Using r2SCAN in VASP, we determined the strain along [111] under uniaxial stress required for the density of Ni3Ge (Cu3Au type) to equal 9.32 g/cm³ within 0.01 g/cm³. Runs are available at -0.8, 0, +0.8 and +1.6 % and at no other settings.

An initial calculation at -0.8 % returned 9.39 g/cm³.

The value obtained so far was too high. Since stretching a crystal usually lowers its density, the next run used +0.8 %, which gave 9.32 g/cm³.

With this value inside the tolerance, the search was concluded.